### Screening crystals that contain tin by Debye temperature

Calculations with MACE-MPA-0 in MACE 0.3.16 are run on one candidate at a time to find which of 14 crystals that contain tin has a Debye temperature of 170.95 K, within 10.00 K.

Values of the mean nearest-neighbour distance for all candidates, taken from earlier calculations, appear in the following table.

```
candidate    structure  mean nearest-neighbour distance (Å)
InAgSnO4        Pmc2_1                                 2.15
Cr3Fe3Sn2        P-6m2                                 2.42
ZrTiSn2O6          R3m                                 2.01
Ti2SnPbO6         P4mm                                 1.98
SnPb3Te3S       P4/mmm                                 3.11
Zr3Sn3N8          Imm2                                 2.13
ZrHfSn2O8           P2                                 2.06
MoSn3S8           R-3m                                 2.52
InNiSn          I4/mmm                                 2.74
Cu3Au5Sn8         C2/m                                 2.73
ZrSiSn2O8         Cmm2                                 1.92
Si2Ge3Sn2C        Pmm2                                 2.24
CoNi3Cu2Sn2         Pm                                 2.59
RbLaSn2O6       P4/mmm                                 2.22
```

Since earlier results for crystals that contain tin show that those with a larger mean nearest-neighbour distance mostly have a lower Debye temperature, the mean nearest-neighbour distance served as a guide in choosing the next candidate.

For Ti2SnPbO6, the first crystal tried, the result is 343.48 K. Since the value lies above the target, the search moves to a larger mean nearest-neighbour distance and takes Cr3Fe3Sn2 (2.42 Å), which yields 347.24 K. Contrary to the rule of thumb, Cr3Fe3Sn2 took the value further from the target. The mean nearest-neighbour distance evidently does not decide the outcome by itself, and the search goes on. To bring the value down, the search turns to InNiSn, which has a larger mean nearest-neighbour distance of 2.74 Å. Its result is 207.24 K. That result is too high, so the next candidate is a crystal with a larger mean nearest-neighbour distance: SnPb3Te3S, whose mean nearest-neighbour distance is 3.11 Å. It gives 173.39 K. That result matches the target of 170.95 K, so this crystal is the one that was sought.